Using GPAW with r2SCAN+D3(BJ), we go through 10 sheets that contain sulfur, one at a time, to find an interlayer binding energy of 0.2908 J/m² within 0.0030 J/m². The table below lists the layer spacing for every candidate, taken from earlier calculations.

| candidate | form | layer spacing (Å) |
|---|---|---|
| TaS2 | parallel, S over Ta | 6.060 |
| HfSeS | turned 180°, Se over Hf | 6.147 |
| WTeS | parallel, S over Te | 7.235 |
| MoTeS | parallel, Te over S | 7.205 |
| GeSeS | turned 180°, Se over Se | 6.000 |
| SnSeS | parallel, Se over Sn | 6.199 |
| Bi2Te2S | turned 180°, Te over Te | 11.066 |
| Bi2S3 | turned 180°, S over Bi | 9.412 |
| In2SeS | parallel, S over a hollow | 8.318 |
| Al2SeS | parallel, Se over a hollow | 8.090 |

Among sheets that contain sulfur, a larger layer spacing has mostly gone with a lower interlayer binding energy in earlier results, which helps us decide what to try. We start with GeSeS, whose interlayer binding energy comes out as 0.2957 J/m². We need to come down, so we try a larger layer spacing: HfSeS at 6.147 Å, which gives 0.2935 J/m². This is close enough, so the search ends with this crystal after two runs.